## Controlling the maximum zone-centre phonon frequency without LO shift of GeSb2S4 (R3m) through the pressure

A search was made for the pressure at which the maximum zone-centre phonon frequency without LO shift of GeSb2S4 (R3m) equals 287.99 cm⁻¹ to within 1.00 cm⁻¹, using rVV10 as implemented in the unnamed code. Calculations are available only at 0, 1.5, 3 and 6 GPa, so the search is confined to these settings.

The search begins at 0 GPa, where the value is 277.64 cm⁻¹.

With the first run placed at one end of the range of settings and its result too low, the remaining candidates all lay on one side, and the following run, at 1.5 GPa, gave 285.35 cm⁻¹.

The previous step fell short of the target, so the setting was taken further, to 3 GPa, where the value is 292.36 cm⁻¹.

Although the target of 287.99 cm⁻¹ lies between the values obtained at the neighbouring settings 1.5 GPa and 3 GPa, neither value is within the tolerance, so the search found no setting. The nearest result, 285.35 cm⁻¹, belongs to 1.5 GPa, and interpolating along a straight line gives about 2.1 GPa as the point where the target would be reached.